For Nb (bcc), the uniaxial strain along z giving a pressure of 3.9 GPa, to within 0.4 GPa, was sought through a series of calculations with LDA in the unnamed code. The available settings were limited to -3, -2.5, -2, -1.5, -1, -0.5, +0.5, +1, +1.5, +2, +2.5 and +3 %, and no runs were made at other values.

At -1 %, the starting point, the result was 1.9 GPa. The value so far was too low. Since stretching a crystal lowers the pressure in it, the next run used -3 %, which gave 6.2 GPa. The straight line through the two most recent results crossed the target near -1.93 %. At -2 %, the nearest available setting, the result was 4.0 GPa. With this value inside the tolerance, the search was complete after three runs.